**Selecting from crystals of space group Imm2 by maximum zone-centre phonon frequency without LO shift**

Among 8 crystals of space group Imm2, one with a maximum zone-centre phonon frequency without LO shift of 162.2 cm⁻¹ (tolerance 20.0 cm⁻¹) is sought. Each candidate is calculated separately, PBEsol in VASP.

The candidates and their bulk moduli, as found in earlier calculations, are as follows.

\begin{tabular}{lr}
\hline
candidate & bulk modulus (GPa) \\
\hline
Zn5TeSe3S & 64.48 \\
Sc2AlN3 & 161.86 \\
TiMoP2 & 192.44 \\
Si9Ge & 91.32 \\
Ga2InP3 & 77.99 \\
Ga2InAs3 & 63.48 \\
Cd4HgTe5 & 40.79 \\
Ga2InN3 & 167.20 \\
\hline
\end{tabular}

For crystals of space group Imm2, earlier results link bulk modulus and maximum zone-centre phonon frequency without LO shift: where the bulk modulus is higher, the maximum zone-centre phonon frequency without LO shift is mostly higher as well. This sets the order of the search.

Run 1, Ga2InP3: 373.8 cm⁻¹. Too high. Cd4HgTe5, whose bulk modulus is 40.79 GPa, is lower in bulk modulus and gives 154.1 cm⁻¹. This crystal is the one that was looked for, and the search ends.